The task is to find the pressure that brings the minimum direct gap of SnSiO4 (P2_1/c) to 2.185 eV, within 0.020 eV. Each run is a calculation with LDA in GPAW. All crystal structures had been optimized with PBEsol before the calculations. The calculations are limited to the settings 0, 2.5, 5 and 7.5 GPa.

Step 1: run at 0 GPa. The value is 1.862 eV. A first result below the target at the outermost setting leaves only one direction open. The search therefore turns to 5 GPa and finds 2.075 eV.

The linear estimate is 7.6 GPa. Of the available settings, 7.5 GPa is nearest. It yields 2.179 eV. This lies within the tolerance, so we are done.

The table that follows repeats each run described above. The runs are given in the order in which they were made.

| pressure (GPa) | minimum direct gap (eV) |
|---|---|
| 0 | 1.862 |
| 5 | 2.075 |
| 7.5 | 2.179 |